**Volume per atom of Mg2OsH6 (Fm-3m) as a function of biaxial strain in the (111) plane**

The aim is to find the biaxial strain in the (111) plane at which the volume per atom of Mg2OsH6 (Fm-3m) equals 8.385 Å³ to within 0.010 Å³. Calculations were performed with SevenNet-0 in SevenNet 0.13.0. Calculations are available only at -1, 0, +1 and +2 %.

The first run, at −1 %, gives 8.220 Å³. The value obtained so far is too low, and stretching a crystal usually gives it more volume. The search therefore moved to +1 %, where the result is 8.358 Å³. Moving on in the same direction to +2 % gives 8.427 Å³. The target of 8.385 Å³ lies between the results for the neighbouring settings +1 % and +2 %, but neither is within the tolerance. The closest is +1 %, with 8.358 Å³. Linear interpolation between the two results reaches the target at about +1.4 %.